This section searches 8 crystals of space group Pm for a crystal with a band gap of 4.096 eV, to within 0.200 eV. Each candidate in turn is calculated in VASP with r2SCAN+D3(BJ). Relaxation of the crystal structures had been carried out with PBEsol before the present calculations. As a guide, the known mean atomic mass of each candidate is collected in the table that follows.

| candidate | mean atomic mass (u) |
|---|---|
| CsKAg4IBrCl4 | 79 |
| Li4Zn2SiGeO8 | 24 |
| In4SbAs2P | 95 |
| Cd4TeSe2S | 96 |
| AlGaIn2Sb4 | 102 |
| Ga4As3P | 67 |
| Hg4Se3S | 134 |
| Li4Mg2SiGeO8 | 19 |

For crystals of space group Pm, earlier results link a higher mean atomic mass to a smaller band gap in most cases. The choice of the next candidate follows this rule.

The first candidate is Ga4As3P, whose band gap comes out at 1.157 eV.

With the last value too low, Li4Mg2SiGeO8 is taken next, as its mean atomic mass (19 u) is lower. The calculation yields 4.986 eV.

Fitting a straight line to the last two results gives about 30 u as the mean atomic mass for the target. With 24 u, Li4Zn2SiGeO8 is the nearest candidate left, and it comes out at 4.169 eV.

The crystal sought is therefore this one, found within the tolerance of the target after three runs.